We searched for the pressure at which the band gap of AsI3 (R-3) equals 1.826 eV to within 0.010 eV. All runs used rev-vdW-DF2 as implemented in VASP. Runs can be performed at 0, 1, 2 and 4 GPa, and at no other setting.

The first run, at 0 GPa, gave 1.926 eV. Starting at the limit of the range, the first run gave too high a value. The remaining settings all lie on one side of it. Of these, 2 GPa comes next. Its run gives 1.766 eV. A straight line through the last two runs reaches the target at about 1.2 GPa. The nearest available setting is 1 GPa, which gave 1.833 eV. This lies within the tolerance of the target value. No further runs are needed.

The runs described in this section are listed below in the order of execution.

| pressure (GPa) | band gap (eV) |
|---|---|
| 0 | 1.926 |
| 2 | 1.766 |
| 1 | 1.833 |